Search for a given formation energy among crystals of space group I4/mcm

The question addressed here is which of 11 crystals of space group I4/mcm has a formation energy of -0.457 eV/atom, within 0.100 eV/atom. The formation energy is calculated for one candidate at a time with SevenNet-0 in SevenNet 0.13.0.

The mean nearest-neighbour distances of the candidates are known from previous calculations and are given below.

| candidate | mean nearest-neighbour distance (Å) |
|---|---|
| MgZrO3 | 2.14 |
| Cd2Pd | 2.81 |
| MgHfO3 | 2.11 |
| W2B | 2.40 |
| Pd3Ge | 2.58 |
| KTlF4 | 2.25 |
| SrSnO3 | 2.19 |
| CaSnO3 | 2.15 |
| AlGaO3 | 1.91 |
| MgSnO3 | 2.09 |
| Na2Li | 3.27 |

Earlier results for crystals of space group I4/mcm show that those with a larger mean nearest-neighbour distance mostly have a higher formation energy, and this tendency guides the choice of candidates.

For Cd2Pd, the first candidate, the formation energy is found to be -0.322 eV/atom.

The value lies above the target. The next candidate is therefore Pd3Ge, with a smaller mean nearest-neighbour distance of 2.58 Å, and its calculation yields -0.430 eV/atom.

This crystal thus satisfies the condition of the search, which ends here.